Among 11 crystals that contain molybdenum, a crystal with a density of 11.712 g/cm³, within 0.300 g/cm³, is sought. Candidates are calculated one after another with LDA, using SIESTA.

The candidates are listed below together with their mean atomic mass, which is known in advance.

```
candidate	structure	mean atomic mass (u)
W3MoS8	Pmm2	75.3
MoTe2	P2_1/m	117.0
WMoS4	Cm	68.0
Nb2W3Mo3	R-3m	128.1
RuMo	WC type	98.5
MoSnTe4	P-6m2	120.8
MoO3	P4/nmm	36.0
MgZnMo2O8	P2	34.1
Ta2WMoN4	P3m1	87.2
Ru2MoSi6	I4/mmm	51.8
TaCo6Mo	P-6m2	78.8
```

In earlier results for crystals that contain molybdenum, the densities and mean atomic masses mostly rise together: a higher mean atomic mass goes with a higher density. The search draws on this.

For Ta2WMoN4, the first candidate, the result is 14.344 g/cm³.

Since the value exceeds the target, the next candidate should have a lower mean atomic mass. The calculation for WMoS4, whose mean atomic mass is 68.0 u, gives 6.696 g/cm³.

The straight line defined by the two most recent results reaches the target at a mean atomic mass near 80.6 u. Accordingly, TaCo6Mo is calculated next, its mean atomic mass of 78.8 u being the closest among those left. The result is 11.858 g/cm³.

The crystal thus meets the target of 11.712 g/cm³, and the search concludes.